In this part I wanted to find out which of 9 crystals of space group I4_1md has a band gap of 1.5 eV, within 0.1 eV. I calculated the band gap for one candidate at a time with PBEsol in CP2K 2026.2.

For each candidate, the mean nearest-neighbour distance is known from earlier calculations, as shown in the following table.

```
candidate  mean nearest-neighbour distance (Å)
B2TeS2                                   2.004
HfPbO4                                   2.084
TaP                                      2.515
LaIrGe                                   2.678
ZrTiO4                                   1.967
TiSiO4                                   1.798
NbP                                      2.523
TaAlO4                                   1.909
LaAgSeO                                  2.375
```

Among crystals of space group I4_1md, a larger mean nearest-neighbour distance mostly goes with a smaller band gap, according to earlier results. This helped me decide which candidate to try. The search started with LaIrGe, whose band gap turned out to be 0.0 eV. This was too low, so I chose a crystal with a smaller mean nearest-neighbour distance next: LaAgSeO, whose mean nearest-neighbour distance is 2.375 Å. It gave 0.5 eV. Since the result was below the target, I moved to a smaller mean nearest-neighbour distance and tried HfPbO4 (2.084 Å), which gave 0.5 eV. To bring the result up, I went to TiSiO4, which has a smaller mean nearest-neighbour distance (1.798 Å). Its result was 1.5 eV. This crystal matches the target of 1.5 eV within the tolerance, which ended my search.